Suppose we need the minimum direct gap of BaCl2 (Pnma) to be 4.574 eV, within 0.020 eV. We find the biaxial strain in the (001) plane that achieves this by calculating with PBEsol in VASP at one setting after another. Only a fixed set of settings is available for the runs, namely -3.6, -2.4, -1.2 and 0 %.

The first run, at 0 %, gives 4.882 eV. We started at the edge of the range of settings. That result was too high, which left only the settings on one side as candidates. Of these, −2.4 % came next, with a result of 4.680 eV. A straight line through the last two runs reaches the target at about −3.7 %. The nearest available setting is −3.6 %, which gives 4.568 eV. That is close enough to the target of 4.574 eV, and no further runs were needed. In total the search took three runs.

For reference, all of these runs are collected in the following table, in the order they were carried out.

```
strain (%)  minimum direct gap (eV)
0                             4.882
−2.4                          4.680
−3.6                          4.568
```